This entry records the search for the strain along [110] under uniaxial stress at which the transverse strain of TiTaNbC3 (I4mm) reaches 0.09 %, within 0.02 %. Each run is a PBE calculation performed in VASP 6.6.1. Calculations are available only at the following settings: -1, -0.5, +0.5 and +1 %.

The first run, at +1 %, gives −0.15 %. So far the result is too low. It is known that a crystal that is stretched in one direction usually shrinks across it. The search therefore moves to +0.5 %, which yields −0.07 %.

A straight line through the last two runs reaches the target at about −0.50 %. The nearest available setting is −0.5 %, which gives 0.08 %. The deviation from the target is within the tolerance, and the search stops here.